To find which of 10 tantalum vacancies has a defect formation energy of 3.3 eV within 0.1 eV, calculations with r2SCAN+D3(BJ) in the unnamed code were carried out candidate by candidate. The following table gives the maximum shift of a host atom of the candidates, taken from earlier calculations.

```
candidate,crystal structure,defect,max. shift of a host atom (Å)
Ta2PdSe3S3,Cm,"Ta vacancy (next to 3 S and 4 Se), cell of 26 atoms",0.69
ZrTa5C6,P-3m1,"Ta vacancy (site 1 of 3), cell of 47 atoms",0.09
TaBiS4,Cm,"Ta vacancy, cell of 35 atoms",1.17
Ta2Sn3Se10,C2/m,"Ta vacancy, cell of 29 atoms",0.42
TiTaAl2,P4/mmm,"Ta vacancy, cell of 31 atoms",0.02
TaMoSeS3,P3m1,"Ta vacancy, cell of 23 atoms",0.51
Ta2WMoS8,Cm,"Ta vacancy (site 1 of 2), cell of 23 atoms",0.66
TaSe2,P6_3/mmc,"Ta vacancy, cell of 23 atoms",0.10
TaSn2Se4S2,P3m1,"Ta vacancy, cell of 35 atoms",0.14
Zr2TaGe2,P4/mbm,"Ta vacancy, cell of 39 atoms",0.15
```

For tantalum vacancies, earlier results indicate that the defect formation energy is mostly higher where the maximum shift of a host atom is larger. This was taken into account when the candidates were chosen.

First, the Ta vacancy in Ta2PdSe3S3 was calculated, yielding a defect formation energy of 6.3 eV. This result is too high, so a candidate with a smaller maximum shift of a host atom was taken next: the Ta vacancy in TiTaAl2, with a maximum shift of a host atom of 0.02 Å. It gave 1.7 eV. A straight line through the last two results places the target at a maximum shift of a host atom of about 0.25 Å. Of the remaining candidates, the Ta vacancy in Zr2TaGe2 comes nearest (0.15 Å), and it gave 2.6 eV. Too low a result led to the choice of a crystal with a larger maximum shift of a host atom, namely the Ta vacancy in Ta2Sn3Se10 (0.42 Å), which yielded 3.9 eV. The search for a crystal with a target of 3.3 eV ended without success. It was inferred from the results and from the guiding rule that the maximum shift of a host atom of such a crystal should lie between 0.15 Å and 0.42 Å. No untried candidate was available in this range, and the closest result recorded was the Ta vacancy in Ta2Sn3Se10's, at 3.9 eV.